## Finding the share of As replaced by Sb that sets the density of Ga2In2As3P (C2)

Which share of As replaced by Sb brings the density of Ga2In2As3P (C2) to 5.52 g/cm³ within 0.01 g/cm³? Runs with PET-MAD-S 1.6+D3(BJ) in UPET 0.3.1 answer this. We can only run the calculations at 0, 33.3, 66.7 and 100 %.

A first calculation at 66.7 % returns 5.48 g/cm³.

That is too low. We need a second point to see the trend and choose 33.3 %. The result is 5.41 g/cm³.

A straight line through the last two runs reaches the target near 86 %. The closest available setting is 100 %, which gives 5.52 g/cm³.

That is close enough to 5.52 g/cm³. The search stops after three runs.